Goal: find the pressure at which the volume per atom of SiGeO4 (P6_3) reaches 15.075 Å³, within 0.100 Å³. Calculations with PBE in VASP 6.6.1 answer this. The settings open to us are limited to 0, 3, 6, 9 and 12 GPa.

At 12 GPa the result is 14.129 Å³. Next run: 9 GPa, chosen because the value is too low and pressure lowers the volume per atom. It gives 14.576 Å³. Following a straight line through the last two runs, about 5.7 GPa should hit the target. At 6 GPa, the nearest setting available, the result is 15.145 Å³. Target reached within the tolerance after three runs, so no further runs are needed.